Task: find the biaxial strain in the (0001) plane at which Ta2Zn4O9 (P-3c1) has a density of 7.94 g/cm³ (tolerance 0.01 g/cm³). Calculations are run with PET-MAD-S 1.6 in UPET. The available settings are limited to -1.5, -1, -0.5 and 0 %.

A first run at 0 % gives 7.80 g/cm³. Because stretching a crystal usually lowers its density, and the value obtained so far is too low, the search was moved to -1 %. This run gave 7.89 g/cm³. The last two runs, joined by a straight line, put the target near -1.56 %. At -1.5 %, the nearest available setting, 7.94 g/cm³ is obtained. This meets the target of 7.94 g/cm³ within the tolerance. No further runs were made.